We look for a crystal among 11 crystals of space group F-43m with a minimum direct gap of 0.92 eV. A deviation of up to 0.20 eV is accepted. Each candidate is calculated separately with GPAW 26.7.0 at the HSE06@PBE level. Structure relaxation was done separately, with PBEsol.

Known values of mean atomic mass for the candidates:

```
candidate   mean atomic mass (u)
LiLu4AlS8                     71
NaTlGeF6                      46
CaLiNbPbO6                    44
MgZnGa4O8                     35
MgZnRh4O8                     45
ZrSiO4                        31
KNaGeF6                       28
KSrHfBiO6                     61
RbKPtI6                      120
CaSO4                         23
Mg4TeO7                       28
```

For crystals of space group F-43m, earlier results link mean atomic mass and minimum direct gap. As the mean atomic mass rises, the minimum direct gap usually falls. The choice follows that link. The search begins with MgZnGa4O8, which gives 4.72 eV. This is too high. So we pick a crystal with a higher mean atomic mass: LiLu4AlS8, at 71 u. It gives 2.21 eV. The result is above the target. The next candidate should have a higher mean atomic mass. We take RbKPtI6, whose mean atomic mass is 120 u, and get 0.97 eV. This crystal meets the target of 0.92 eV within the tolerance. We stop here, after three runs.